This section shows how the pressure needed for a lattice parameter a of 6.2604 Å in CsPbI3 (cubic perovskite) can be found by calculation. We accept a deviation of 0.0200 Å and use PBEsol in ABINIT. Only the settings 0, 1, 2 and 4 GPa are available for the calculations.

We begin at 4 GPa and obtain 5.9449 Å. The value so far is too low. We know that pressure usually shortens the lattice parameters, so the next setting to try is 1 GPa. It gives 6.1593 Å. Assuming a straight line through the two most recent points, we expect the target at about −0.4 GPa. The run at 0 GPa, the nearest available setting, gives 6.2638 Å. This is within the tolerance of the target, so the search ends here after three runs.

The following table summarizes the runs discussed so far, arranged in the sequence in which they were performed.

<table>
<tr><th>pressure (GPa)</th><th>a (Å)</th></tr>
<tr><td>4</td><td>5.9449</td></tr>
<tr><td>1</td><td>6.1593</td></tr>
<tr><td>0</td><td>6.2638</td></tr>
</table>